Among 11 crystals of space group P6/mmm, we want one with a maximum zone-centre phonon frequency without LO shift of 280.82 cm⁻¹, accepting a deviation of up to 30.00 cm⁻¹. The candidates are run one by one with PBE in VASP 6.6.1. Below is the mean atomic mass of each candidate, which is available before any of the new calculations.

| candidate | mean atomic mass (u) |
|---|---|
| LaCu2 | 88.67 |
| La2O3 | 65.16 |
| NaAg2 | 79.58 |
| NaIn2 | 84.21 |
| WSe3 | 105.19 |
| Y2O3 | 45.16 |
| Sc2O3 | 27.58 |
| Ti | 47.87 |
| ZnBe5 | 18.41 |
| TaB2 | 67.52 |
| BaLi2 | 50.40 |

Earlier results for crystals of space group P6/mmm show that those with a higher mean atomic mass mostly have a lower maximum zone-centre phonon frequency without LO shift. We use this to guide the choice of candidates.

For the first candidate, ZnBe5, the result is 844.85 cm⁻¹. The target lies lower, so we went to a crystal with a higher mean atomic mass: TaB2, at 67.52 u, which gives 792.38 cm⁻¹. The result is above the target, which points to a crystal with a higher mean atomic mass. Next is WSe3 (105.19 u), giving 253.34 cm⁻¹. This crystal meets the target within the tolerance, so no further candidates were needed after three runs.